**Finding the pressure that gives CS2 (rutile) a target change in volume per atom**

The question addressed here is what pressure gives CS2 (rutile) a change in volume per atom of −11.592 %, to within 0.400 %. Each step is a calculation with rVV10, carried out in Quantum ESPRESSO 7.5. The available settings are limited to 0.5, 1, 1.5 and 2 GPa.

At 0.5 GPa, the starting point, the result is −5.126 %. The first run used a setting at one end of the available range, and its value was too high. Only settings on one side therefore remain, and the next is 1 GPa, which gives −8.771 %.

On a straight-line estimate the target falls at about 1.39 GPa, so the next run is at the nearest setting, 1.5 GPa. It gives −11.616 %. The value is accepted, being within the tolerance, and the search ends.

The following table sets out each of these runs in turn, from first to last.

| pressure (GPa) | change in volume (%) |
|---|---|
| 0.5 | −5.126 |
| 1 | −8.771 |
| 1.5 | −11.616 |